Selecting among crystals that contain germanium a crystal with a chosen effective electron mass

In this example we ask which of 9 crystals that contain germanium has an effective electron mass of 0.49 mₑ, within 0.08 mₑ. The effective electron mass is calculated for one candidate at a time, using PBE in SIESTA 5.4.2. Before these calculations were made, the structures were relaxed with LDA. For each candidate, the band gap is known from earlier calculations and is shown below.

\begin{tabular}{lrr}
\hline
candidate & structure & band gap (eV) \\
\hline
NbAlSiGeO8 & I-4m2 & 3.363 \\
SiGeSnN4 & P2\_1/m & 1.945 \\
TiGe3C4 & P3m1 & 1.053 \\
Ge2SnTe2Se & P3m1 & 0.318 \\
YNbSiGeO8 & I-4m2 & 2.957 \\
LuNbSiGeO8 & I-4m2 & 3.040 \\
ZrHfSiGeO8 & P-1 & 1.461 \\
ScNbSiGeO8 & I-4m2 & 3.170 \\
HfSiGePbO8 & P-1 & 1.294 \\
\hline
\end{tabular}

Earlier results for crystals that contain germanium show that those with a larger band gap mostly have a larger effective electron mass. We use this trend to guide our choice.

Our starting candidate is LuNbSiGeO8, whose effective electron mass is found to be 2.30 mₑ. The result exceeds the target. Following the rule of thumb, we move to a smaller band gap and calculate HfSiGePbO8, whose band gap is 1.294 eV. The result is 0.35 mₑ. A linear estimate from the last two results suggests a band gap of roughly 1.419 eV. Among those left, ZrHfSiGeO8 is the nearest, at 1.461 eV. Its result is 0.44 mₑ. Since the value lies within the tolerance, this is the crystal we set out to find. In total the search required three runs.